Looking among 10 crystals that contain aluminium for a minimum direct gap of 0.38 eV within 0.05 eV. Minimum direct gap is calculated for one candidate at a time, with vdW-DF-cx in VASP. All structures had been relaxed with PBE before these calculations. The candidates, with mean atomic mass as already known:

| candidate | structure | mean atomic mass (u) |
|---|---|---|
| Al2GaSbN2 | P2_1 | 45.6 |
| Al5As2P3 | Imm2 | 37.8 |
| AlGa4As5 | Cm | 68.0 |
| AlIn2BN4 | I-42m | 40.4 |
| Al2GaPN2 | P2_1 | 30.4 |
| Y2ScAlN4 | R-3m | 38.2 |
| Al2GaAsN2 | P2_1 | 37.8 |
| AlGaIn2N4 | I-42m | 47.8 |
| ScAlIn2N4 | I-42m | 44.7 |
| YAlIn2N4 | I-42m | 50.2 |

For crystals that contain aluminium, earlier results link a higher mean atomic mass mostly to a smaller minimum direct gap, which guides the next choice.

First candidate: AlGaIn2N4, minimum direct gap 0.65 eV. This is too high, so a crystal with a higher mean atomic mass is taken next: YAlIn2N4, whose mean atomic mass is 50.2 u. It gives 1.35 eV. The result for YAlIn2N4 goes the wrong way. Mean atomic mass does not decide everything. Search goes on. To bring the result down, AlGa4As5 was tried, having a higher mean atomic mass of 68.0 u. It gives 0.36 eV. This is the crystal sought, found after three runs.